Finding the biaxial strain in the (001) plane that gives Al2Au (antifluorite) a chosen density

The task is to find the biaxial strain in the (001) plane at which Al2Au (antifluorite) has a density of 7.733 g/cm³, within 0.009 g/cm³. The calculations use r2SCAN in the unnamed plane-wave code. Runs are possible only at -1, 0, +1 and +2 %.

The first run, at 0 %, gives 7.677 g/cm³.

So far the value is too low. It is known that stretching a crystal usually lowers its density. This points to -1 % as the next setting. The result is 7.731 g/cm³. This lies within the tolerance. The search ends after two runs.